This search looks for a crystal among 13 films that contain vanadium whose surface energy comes to 1.60 J/m², to within 0.10 J/m². Each is calculated in turn with PBEsol in the unnamed plane-wave code.

For each candidate, mean nearest-neighbour distance is already known from earlier calculations:

```
candidate,crystal structure,film,mean nearest-neighbour distance (Å)
TaVC2(110),P4/mmm,4.3 Å,2.0548
YVO4(101),I4_1/a,9.1 Å,1.7943
V6Mo(11-20),R-3,16.7 Å,2.4906
VCo2WSi2(010),Pmc2_1,6.8 Å,2.3155
Ca2VN3(001),C2/c,5.7 Å,1.9446
HfVN2(11-20),P-6m2,8.9 Å,2.0023
VB2(10-11),P6/mmm,15.6 Å,1.8846
TaV2MoC4(010),C2/m,4.5 Å,2.0465
VNiPt(110),Pmmm,8.5 Å,2.4815
BiVO4(100),I4_1/amd,11.0 Å,1.8095
Li2VAlO4(100),Pmmn,6.1 Å,1.8417
VAlCo2(110),Heusler,4.0 Å,2.2985
ZrVP(001),Pnma,15.6 Å,2.4863
```

Among films that contain vanadium, earlier results link a larger mean nearest-neighbour distance to a higher surface energy in most cases. The search uses this to pick the next candidate.

First candidate: YVO4(101). Surface energy: 0.99 J/m². This lies below the target. A crystal with a larger mean nearest-neighbour distance is tried next: Ca2VN3(001), at 1.9446 Å. The result is 1.16 J/m². Line through the last two results: mean nearest-neighbour distance ≈ 2.3336 Å. Nearest candidate left is VCo2WSi2(010) at 2.3155 Å. It gives 3.18 J/m². Linear estimate: mean nearest-neighbour distance near 2.0254 Å. TaV2MoC4(010), at 2.0465 Å, is nearest among those left and gives 3.36 J/m². Against expectation, TaV2MoC4(010) lands further from the target. So mean nearest-neighbour distance is not the only factor. Result too high. Next candidate HfVN2(11-20), mean nearest-neighbour distance 2.0023 Å, smaller than before. Result 1.66 J/m². Target met. This crystal ends the search after five runs.